The aim was to find which of 10 crystals that contain selenium had a density of 5.85 g/cm³, within 0.09 g/cm³. The density was calculated for one candidate at a time with PBEsol in GPAW 26.7.0.

The table below gives the known mean atomic mass of each candidate.

```
candidate           mean atomic mass (u)
NaTlSe2 (R-3m)                        96
BiAs3Te4Se2 (Imm2)                   110
In4Se3S (P2_1)                        91
AlInSe2 (I4/mcm)                      75
PtSn3Se4S4 (C2/m)                     83
MgZn2Se3 (I-4m2)                      65
In2BiSbSe4 (C2/m)                    110
SnPbSeS (Pmm2)                       109
NbPSe (Immm)                          68
NaMg2AlSe4 (I-42m)                    52
```

The choice of the next candidate was guided by earlier results for crystals that contain selenium: in these, a higher mean atomic mass was mostly found together with a higher density.

The search started from MgZn2Se3, which gave 4.60 g/cm³.

Being too low, this pointed to a crystal with a higher mean atomic mass. The choice was In4Se3S, with 91 u, and it gave 6.09 g/cm³.

From the last two results, a straight line pointed to a mean atomic mass of about 87 u. The remaining crystal closest to this was PtSn3Se4S4, with 83 u. Its result was 5.71 g/cm³.

No crystal was found. Over three runs, the computed values, together with the search rule, narrowed the expected mean atomic mass to the range from 83 u to 91 u. No untried candidate lay in this range. The closest computed value was 5.71 g/cm³, for PtSn3Se4S4.